Using VASP 6.6.1 with optB88-vdW, we screen 11 crystals that contain sulfur one by one for a density of 6.0 g/cm³ within 0.1 g/cm³.

Known values of mean atomic mass for all candidates are given below.

| candidate | mean atomic mass (u) |
|---|---|
| GeSnSeS3 (Pm) | 61 |
| AlAgSeS (I2_12_12_1) | 61 |
| WMoS4 (Pm) | 68 |
| Au2S (Pn-3m) | 142 |
| HfSeS (P3m1) | 97 |
| PbS (rock salt) | 120 |
| SnPb3S4 (P4/mmm) | 109 |
| Pb3SeS2 (P-3m1) | 127 |
| MoSnSeS3 (P3m1) | 65 |
| NiS (NiAs type) | 45 |
| SnS2 (Ibam) | 61 |

Guided by earlier results, in which crystals that contain sulfur with a higher mean atomic mass mostly show a higher density, the search proceeds accordingly.

First, SnS2 is calculated: 3.5 g/cm³. Too low. A higher mean atomic mass is needed, so SnPb3S4 (mean atomic mass 109 u) is calculated, giving 6.8 g/cm³. The linear estimate is a mean atomic mass of about 97 u. HfSeS, whose mean atomic mass is 97 u, comes nearest and gives 6.7 g/cm³. The value is too high. WMoS4, with a lower mean atomic mass (68 u), gives 6.0 g/cm³. This crystal is the one sought, and the search ends.